Selection among crystals that contain phosphorus of a crystal with a prescribed Debye temperature

The aim is to identify, among 14 crystals that contain phosphorus, one with a Debye temperature of 368.29 K within 10.00 K. The candidates are calculated one after the other with r2SCAN in VASP 6.6.1.

For each candidate, the mean nearest-neighbour distance has already been calculated. The values are given below.

```
candidate	structure	mean nearest-neighbour distance (Å)
Th2AsP	P4/mmm	3.123
ScCdPS	R3m	2.503
Al4AsP3	I-42m	2.380
Al2GaP3	P3m1	2.366
Cd2GeSnAsP3	P1	2.432
RbMg4As2P	P4/mmm	2.764
Cd2SiGeP4	I-4	2.342
NbFeP	half-Heusler	2.393
KSnPBr2	P-6m2	2.785
GaB2PN2	I-4m2	1.782
Y3GaP4	Pm-3m	2.807
In2AsP	P4/mmm	2.792
In3SbAsP	Imm2	2.652
SrGa2P2	P6_3/mmc	2.570
```

Earlier results for crystals that contain phosphorus show that those with a larger mean nearest-neighbour distance mostly have a lower Debye temperature. This is used to guide the choice of candidates.

A value of 241.83 K results for In3SbAsP, the first candidate.

To raise the result, a crystal with a smaller mean nearest-neighbour distance is required, and ScCdPS, with 2.503 Å, is selected. It gives 227.63 K.

Against the expectation from the rule of thumb, the value for ScCdPS lies further from the target. It follows that the mean nearest-neighbour distance is not all that matters, and further candidates are examined. To raise the result, a crystal with a smaller mean nearest-neighbour distance is required, and Cd2SiGeP4, with 2.342 Å, is selected. It gives 367.82 K.

The result lies within the tolerance of the target, so this is the crystal that was looked for, and the search is concluded after three runs.